Using PET-OMAD-S in UPET, we look for the strain along [010] under uniaxial stress that brings the density of In7Au4Sb (Amm2) to 10.026 g/cm³, within 0.006 g/cm³. You may choose only among -3, -1.5, 0, +1.5 and +3 %, since no other settings can be run.

At 0 %, the first run gives a value of 10.051 g/cm³.
We know that stretching a crystal usually lowers its density. With the current value too high, this points to +1.5 % as the next setting, which gives 10.025 g/cm³.
This is within the tolerance, so the search ends after two runs.